Search among 13 films with (010) faces that contain lead for a work function of 4.11 eV within 0.03 eV, calculating one candidate at a time with PBEsol in GPAW.

From earlier calculations, the candidates have the following mean nearest-neighbour distances.

```
candidate,crystal structure,film,mean nearest-neighbour distance (Å)
InPb(010),–,"10 Å, In at the surface",3.229
Ge2Sn3Pb(010),Imm2,20.1 Å,2.706
Si3GeSn6Pb2(010),–,"8 Å, Pb at the surface",2.681
PbTe(010),NiAs type,3.9 Å,3.103
Pb6SeS5(010),C2/m,18.9 Å,2.835
MgIn2Pb3(010),–,"10 Å, Mg at the surface",3.124
In2SnPb3(010),–,"10 Å, Sn at the surface",3.151
In2TlPb3(010),–,"10 Å, Tl at the surface",3.308
Ba6SiGe3Pb2(010),–,"8 Å, Pb at the surface",3.002
Si3Ge3PbC(010),Cm,11.5 Å,2.171
SnPb5Se6(010),C2/m,19.3 Å,2.925
CrPbO4(010),Cmmm,10.1 Å,1.947
Pb3TeSe2(010),C2/c,6.6 Å,3.003
```

In earlier results for films with (010) faces that contain lead, the work function is mostly smaller when the mean nearest-neighbour distance is larger. This is used to pick candidates.

Start with In2SnPb3(010). Its work function is 3.86 eV.

The value lies below the target, and a candidate with a smaller mean nearest-neighbour distance is taken: Ba6SiGe3Pb2(010) (3.002 Å), which gives 3.15 eV.

The result for Ba6SiGe3Pb2(010) goes the wrong way. Mean nearest-neighbour distance does not decide everything. Search goes on. Since the value is too low, the search moves to a smaller mean nearest-neighbour distance: Si3Ge3PbC(010) (2.171 Å), giving 4.38 eV.

This is too high, so a crystal with a larger mean nearest-neighbour distance is taken next: Si3GeSn6Pb2(010), whose mean nearest-neighbour distance is 2.681 Å. It gives 4.09 eV.

This crystal meets the target of 4.11 eV within tolerance. Search ends.